# Which of the crystals that contain aluminium has the desired minimum direct gap?

Calculations with PW91 in FLEUR MaX-R8.1 are used to identify which of 10 crystals that contain aluminium reaches a minimum direct gap of 3.6 eV, within 0.1 eV. The candidates are treated one at a time. Relaxation of the crystal structures preceded these calculations and was carried out with PBE.

The candidates are listed below together with their mean atomic mass, which is known beforehand.

```json
[
  {"candidate": "Sc5Al2N7 (R-3m)", "mean atomic mass (u)": 26.9},
  {"candidate": "AlSb (wurtzite)", "mean atomic mass (u)": 74.4},
  {"candidate": "AlGa2AsP2 (P3m1)", "mean atomic mass (u)": 50.5},
  {"candidate": "TaMnAlCo (F-43m)", "mean atomic mass (u)": 80.5},
  {"candidate": "Al3InO6 (R3)", "mean atomic mass (u)": 29.2},
  {"candidate": "InAlN2 (I-42d)", "mean atomic mass (u)": 42.5},
  {"candidate": "AlGaSbAs (R3m)", "mean atomic mass (u)": 73.3},
  {"candidate": "Sc3AlO6 (R3)", "mean atomic mass (u)": 25.8},
  {"candidate": "InAlN2 (P-4m2)", "mean atomic mass (u)": 42.5},
  {"candidate": "AlIn3Cd2O8 (R-3m)", "mean atomic mass (u)": 51.7}
]
```

For crystals that contain aluminium, earlier work suggests a general tendency: where the mean atomic mass is higher, the minimum direct gap is mostly smaller. The search makes use of this.

The first calculation, for Sc3AlO6, yields 4.4 eV. The last result lies above the target, which points to a crystal with a higher mean atomic mass. InAlN2 (I-42d), at 42.5 u, produces 1.3 eV. The target should lie near a mean atomic mass of 30.1 u, by a straight line through the last two results. Al3InO6 has 29.2 u, the nearest value left. The calculation gives 3.6 eV. This is the crystal the search was meant to find, and it took three runs to reach it.